Crystals of space group P3m1 selected by their Fermi velocity

The aim is to find, among 13 crystals of space group P3m1, a crystal with a Fermi velocity of 5.372 ×10⁵ m/s, allowing 0.100 ×10⁵ m/s. Calculations with AM05 in VASP 6.6.1 are done for one candidate after another.

The table below lists the mean atomic mass of each candidate, which is already known.

| candidate | mean atomic mass (u) |
|---|---|
| WMoSiC | 80.0 |
| InCuO2 | 52.6 |
| NbVCO | 43.0 |
| CdHgSbCl | 117.6 |
| In2AsN | 79.6 |
| NbMoSiC | 57.2 |
| NbAlCO | 37.0 |
| AlNiCu | 49.7 |
| TiGeSnC | 62.8 |
| AlCuO2 | 30.6 |
| AlCuIr | 94.2 |
| NbAlCN | 36.5 |
| GeSnPbC | 102.6 |

Within crystals of space group P3m1, earlier results link a higher mean atomic mass to a higher Fermi velocity in most cases, which offers a guide for the search. The search starts with TiGeSnC, whose Fermi velocity is found to be 2.750 ×10⁵ m/s. This is too low, so a crystal with a higher mean atomic mass is chosen next: GeSnPbC, with a mean atomic mass of 102.6 u. It gives 6.776 ×10⁵ m/s. Fitting a straight line to the last two results places the target at a mean atomic mass of about 88.7 u. Among those left, AlCuIr with 94.2 u comes closest, and the calculation returns 5.527 ×10⁵ m/s. This is too high, so a crystal with a lower mean atomic mass is chosen next: WMoSiC, with a mean atomic mass of 80.0 u. It gives 4.412 ×10⁵ m/s. After four runs, the search closes without finding the crystal it was looking for. Judging from the results and the guiding rule, that crystal should have a mean atomic mass somewhere between 80.0 u and 94.2 u, yet no remaining candidate lies in this interval. The nearest value obtained was 5.527 ×10⁵ m/s, for AlCuIr.